## Biaxial strain in the (11-20) plane and the density of SiC (R3m)

Search log for SiC (R3m): which biaxial strain in the (11-20) plane gives a density of 3.17 g/cm³, with a tolerance of 0.01 g/cm³? Each point is a PBEsol calculation in the unnamed plane-wave code. Runs can be done at -2, -1, 0, +1 and +2 % only.

Run 1, at 0 %, comes out at 3.22 g/cm³. With the value too high and the fact that stretching a crystal usually lowers its density, +1 % is the next setting to run. It yields 3.17 g/cm³. This meets the tolerance. Search finished.